**Locating a crystal of required Young's modulus among crystals that contain lithium**

A crystal is sought among 10 crystals that contain lithium whose Young's modulus lies within 6.00 GPa of 111.09 GPa. The candidates are calculated in turn with LDA, run in the unnamed code. The formation energy of each candidate is known from earlier calculations and is listed below.

```
candidate            formation energy (eV/atom)
LiAg7 (Fm-3m)                            -0.077
LiAg (P4/mmm)                            -0.220
Na2Li2Ta3NbO12 (R3)                      -2.933
Li3PSeS3 (Cm)                            -0.968
Li8TiO6 (P6_3cm)                         -2.428
Li8GeO6 (P6_3cm)                         -2.185
Li8SnO6 (P6_3cm)                         -2.070
Li3PSe2S2 (Fmm2)                         -0.896
LiPd7 (Fm-3m)                            -0.169
LiTa2AgO6 (R32)                          -2.605
```

For crystals that contain lithium, earlier results suggest that a higher formation energy usually comes with a lower Young's modulus, so the choice follows that trend.

For Li3PSe2S2, chosen first, the result is 29.77 GPa.

A candidate with a lower formation energy should bring the value up. The next one is Li8GeO6, whose formation energy is -2.185 eV/atom, and it gives 142.31 GPa.

Joining the last two results by a straight line gives a formation energy of about -1.827 eV/atom for the target. Among those left, Li8SnO6 is closest, at -2.070 eV/atom, and it gives 116.40 GPa.

This crystal is the one sought, and the search ends.